## Tuning the density of Al4SbAs3 (Amm2) by share of As replaced by P

Search over share of As replaced by P for Al4SbAs3 (Amm2). Target density: 3.6 g/cm³ within 0.1 g/cm³. Each run is a PBEsol calculation in GPAW. The choice is limited to 0, 33.3, 66.7 and 100 %. Runs at other settings are not possible.

Run 1, at 100 %: 3.0 g/cm³.

Run one was at an extreme setting. The value was below the target. Only one direction is left to search. 66.7 % was tried next. Result: 3.3 g/cm³.

A straight line through the last two runs reaches the target at about 33 %. The nearest available setting is 33.3 %. It gives 3.6 g/cm³.

The target was 3.6 g/cm³. This result is within the tolerance. No further runs are needed.